Which of 10 crystals that contain nitrogen has a minimum direct gap of 0.760 eV, within 0.100 eV? To answer this, the candidates are calculated one at a time with TPSS in VASP 6.6.1. All structures had first been relaxed with r2SCAN+rVV10. For each candidate, the known mean atomic mass is listed below.

| candidate | structure | mean atomic mass (u) |
|---|---|---|
| InBN2 | Pmm2 | 38.4 |
| AlBN2 | Pmm2 | 16.5 |
| GaBN2 | Pmm2 | 27.1 |
| ScBN2 | Pmm2 | 20.9 |
| B3SbN2 | R32 | 30.4 |
| B3PN2 | R32 | 15.2 |
| ScB2N3 | Cmcm | 18.1 |
| AlB2N3 | Cmcm | 15.1 |
| GaB2N3 | Cmcm | 22.2 |
| B3AsN2 | R32 | 22.6 |

Among crystals that contain nitrogen, the mean atomic mass and the minimum direct gap mostly move in opposite directions. So a higher mean atomic mass points to a smaller minimum direct gap. This guides the next choice.

The first candidate is AlBN2. Its minimum direct gap comes out as 2.882 eV. The value is too high. So the search moves to a higher mean atomic mass. The next candidate is B3SbN2 (30.4 u), which gives 1.105 eV. The result is too high. The next candidate is InBN2, with a higher mean atomic mass of 38.4 u. It gives 0.228 eV. No crystal met the target. The search rule and the computed values together suggest a mean atomic mass of 30.4 u to 38.4 u. Every untried candidate lies outside this range. In total, three runs were made. The closest result was 1.105 eV, obtained for B3SbN2.